The density of states near the Fermi level of crystals that contain platinum: looking for a target value

The question in this section is which of 12 crystals that contain platinum has a density of states near the Fermi level of 0.35 states/eV per atom, to within 0.05 states/eV per atom. The density of states near the Fermi level was calculated one candidate at a time with PBE in VASP 6.6.1. Values of the mean nearest-neighbour distance from earlier calculations are available for all the candidates and are listed in the table.

| candidate | mean nearest-neighbour distance (Å) |
|---|---|
| NiPd2PtGe4 (Pm) | 2.47 |
| PtIrSiGe (Pm) | 2.46 |
| Co2Cu2Pt (R3m) | 2.56 |
| PrPtSn (P-62m) | 2.94 |
| Fe4Pt (I4/mmm) | 2.51 |
| PtIr (CsCl type) | 2.71 |
| Ga3Pt3BC (Amm2) | 2.20 |
| Ni3PtSi2Pb2 (Pm) | 2.43 |
| Cu2Pt3 (P-3m1) | 2.52 |
| PtBi2 (I4/mmm) | 3.00 |
| Hf2CoPt2Si4 (Imm2) | 2.45 |
| LiIn3Pt2 (R3m) | 2.72 |

In earlier results for crystals that contain platinum, the mean nearest-neighbour distance and the density of states near the Fermi level mostly rise together, with a larger mean nearest-neighbour distance going with a higher density of states near the Fermi level, and this guided the choice.

I began with Fe4Pt, which gives 0.94 states/eV per atom.

As this is too high, a crystal with a smaller mean nearest-neighbour distance was needed, and Ni3PtSi2Pb2, at 2.43 Å, gives 0.38 states/eV per atom.

The result is within the tolerance of the target, which means this is the crystal being looked for. The search took two runs.